You want to know what thickness of a film with (100) faces brings the minimum direct gap of LaHS (P4/nmm) to 1.17 eV, give or take 0.10 eV. I find out with r2SCAN in VASP 6.6.1. Keep in mind that the setup allows 4.1, 8.1, 12.2 and 16.3 Å and nothing else.

Starting at 16.3 Å, I get a value of 0.87 eV. A value below the target came from the very first run, which used an extreme setting. Only the settings on the opposite side are left, and 8.1 Å is tried next, giving 1.67 eV. The target lies between the results at 8.1 Å and 16.3 Å, so I try 12.2 Å, which lies between them. It gives 1.14 eV. That result is close enough to 1.17 eV, and the search ends after three runs.

You can find every run from above in this table, kept in the order in which I made them.

| thickness (Å) | minimum direct gap (eV) |
|---|---|
| 16.3 | 0.87 |
| 8.1 | 1.67 |
| 12.2 | 1.14 |